Which of the 12 crystals of space group P2/m has a transverse speed of sound of 1.61 km/s, to within 0.08 km/s? The transverse speed of sound is calculated for one candidate at a time with MACE-MPA-0 in MACE 0.3.16.

Values of volume per atom from earlier calculations are available for all candidates:

| candidate | volume per atom (Å³) |
|---|---|
| CoRu | 12.5 |
| In4Co7Au | 14.5 |
| HfMoTe2Se2 | 25.9 |
| Hf3NbO8 | 12.7 |
| YSc4GaN6 | 11.8 |
| MnFeCoNi | 11.2 |
| LiAu2Pt | 16.5 |
| Nb5W | 17.8 |
| Li4CoCuO4 | 9.7 |
| Co2RhRu | 13.1 |
| K6BrCl5 | 33.5 |
| Ru5Si2Ge | 13.4 |

Among crystals of space group P2/m, a larger volume per atom has mostly gone with a lower transverse speed of sound in earlier results. The search uses this to decide which candidate to try.

The first candidate is MnFeCoNi, with a calculated transverse speed of sound of 3.29 km/s.

Since the value is too high, HfMoTe2Se2 is tried next because of its larger volume per atom of 25.9 Å³. Its result is 1.56 km/s.

This is the crystal the search was looking for, so it ends here.